### Screening crystals that contain tin for a desired elastic constant C33

Which of 12 crystals that contain tin has an elastic constant C33 of 154.1 GPa, within 4.0 GPa? The elastic constant C33 is calculated with PET-OMAD-S in UPET, one candidate at a time.

From earlier calculations, the candidates have the following values of mean nearest-neighbour distance.

| candidate | structure | mean nearest-neighbour distance (Å) |
|---|---|---|
| HfCdAu2Sn2 | R3m | 2.7790 |
| CdSnSb2 | R3m | 2.7805 |
| SiSn2Pb5 | R3m | 2.8165 |
| Ge4SnPb4C | R3m | 2.5775 |
| Si4Ge5Sn | I-4m2 | 2.4282 |
| TaGeSnC | P3m1 | 2.2182 |
| Cd2SnPb2Se5 | R3m | 2.9158 |
| CuAuSnBi | P3m1 | 2.6894 |
| GeSnS2 | P4/mmm | 2.7750 |
| SiSn3Pb6 | R3m | 2.8473 |
| Si7Sn | R3m | 2.3742 |
| AgSnAs | P4_2/mmc | 2.6232 |

Previous calculations on crystals that contain tin show a tendency for the elastic constant C33 to be lower when the mean nearest-neighbour distance is larger, and this informs the selection.

The search begins with SiSn2Pb5. Its elastic constant C33 is calculated as 57.9 GPa. The value lies below the target. The next candidate has a smaller mean nearest-neighbour distance: Si4Ge5Sn, at 2.4282 Å, which gives 104.6 GPa. As the value is below the target, TaGeSnC is tried next, having a smaller mean nearest-neighbour distance (2.2182 Å). It yields 250.4 GPa. Drawing a straight line through the two latest results gives a mean nearest-neighbour distance of about 2.3569 Å. Si7Sn, with 2.3742 Å, is closest among those left and yields 151.7 GPa. This lies within the tolerance of the target, and the crystal is the one looked for. The search ends after four runs.